Among 16 crystals that contain titanium, we seek a crystal whose density of states at the Fermi level equals 1.704 states/eV per atom to within 0.060 states/eV per atom. Candidates are calculated one after the other with r2SCAN, using the unnamed plane-wave code.

Values of the mean nearest-neighbour distance are available for every candidate from prior calculations. They are given in the table.

\begin{tabular}{lrr}
\hline
candidate & structure & mean nearest-neighbour distance (Å) \\
\hline
ZrTiN2 & P4/mmm & 2.2130 \\
Ti4In2SiO & P-3m1 & 2.4587 \\
TiN & rock salt & 2.1163 \\
TiNbMo2 & Heusler & 2.7595 \\
MgTiTlAg & F-43m & 2.9194 \\
TiSi2 & Immm & 2.6235 \\
TiGe2 & Immm & 2.7469 \\
TiTaRu2 & Heusler & 2.6952 \\
Ti4In2BO & P-3m1 & 2.3566 \\
ScTiN2 & P4/mmm & 2.1743 \\
TiB2 & P6/mmm & 1.9562 \\
TiC & rock salt & 2.1638 \\
TiTa & Cmmm & 2.8234 \\
Ti3Ag & Cu3Au type & 2.8841 \\
Ti2Fe4SnC & P4/mmm & 2.4351 \\
Ti4In2CO & P-3m1 & 2.3286 \\
\hline
\end{tabular}

Among crystals that contain titanium, a larger mean nearest-neighbour distance has mostly gone with a higher density of states at the Fermi level in earlier results, and the choice is made accordingly.

For TiB2, the first candidate, the calculation gives 0.136 states/eV per atom.

The value lies below the target. Choosing a larger mean nearest-neighbour distance, the next candidate is TiTa at 2.8234 Å, giving 1.678 states/eV per atom.

This is the crystal that was looked for, and the search stops here.